For NbH2 (CdI2 type), we search for the biaxial strain in the plane normal to [001] that yields a volume per atom of 11.14 Å³, allowing a deviation of 0.03 Å³. Each trial is a calculation with r2SCAN+rVV10 in the unnamed code. For this question we are restricted to runs at -4.91, -2.77, -1.08, -0.58, 0 and +0.61 %.

The search opens with a run at 0 %, and the result is 11.31 Å³.

The result up to this point is too high. It is known that stretching a crystal usually gives it more volume, so the setting has to be shifted accordingly, and with −0.58 % the calculation gives 11.23 Å³.

The linear estimate based on the two most recent runs is about −1.23 %. Since −1.08 % is the nearest setting available, we calculate there and find 11.15 Å³.

This meets the target of 11.14 Å³ within the tolerance, and so the search is finished.